The aim is to find, among 15 crystals of space group C2/m, one whose effective hole mass comes to 0.59 mₑ, within 0.06 mₑ. I ran rev-vdW-DF2 in VASP for one candidate at a time.

For reference, this table shows the band gap of each candidate from earlier calculations.

| candidate | band gap (eV) |
|---|---|
| Hf2PtS6 | 1.0 |
| In2TeSe | 0.4 |
| Zn3Bi2S2Cl8 | 2.6 |
| P2TeSeS | 0.5 |
| Pt3SnS8 | 0.7 |
| W2Te3Se | 0.8 |
| MnI2 | 1.1 |
| GeBiSbTe4 | 0.3 |
| Bi6Te3Se4S2 | 0.7 |
| AlPN2 | 1.3 |
| InSe | 0.6 |
| Ge2OF2 | 3.3 |
| ZrHfMo4O16 | 3.0 |
| B2PN | 0.4 |
| AlCl3 | 5.0 |

I chose candidates using a trend from earlier results for crystals of space group C2/m. Within this group, a larger band gap is mostly accompanied by a larger effective hole mass.

The search began with MnI2, which gave an effective hole mass of 0.66 mₑ. Too high. I picked Hf2PtS6 next, with a smaller band gap of 1.0 eV, and obtained 0.57 mₑ. This crystal is the one I was looking for, so the search ends here.